# Finding the biaxial strain in the (001) plane that gives BN (zinc blende) the wanted maximum zone-centre phonon frequency without LO shift

Goal: find the biaxial strain in the (001) plane at which BN (zinc blende) has a maximum zone-centre phonon frequency without LO shift of 1082.0 cm⁻¹, give or take 3.0 cm⁻¹. Method: PBE in VASP. The settings we could run are -2.4, -1.6, -0.8 and 0 %. Nothing in between was computed.

First run at 0 %: 1028.0 cm⁻¹. First run: an extreme setting, and the value is too low. There is nothing further out in that direction, so the search moves the other way. -0.8 % gives 1046.2 cm⁻¹. Drawing a straight line through the last two results puts the target near -2.37 %. I ran the nearest setting, -2.4 %, and got 1081.1 cm⁻¹. That is within the tolerance, so the search stops here.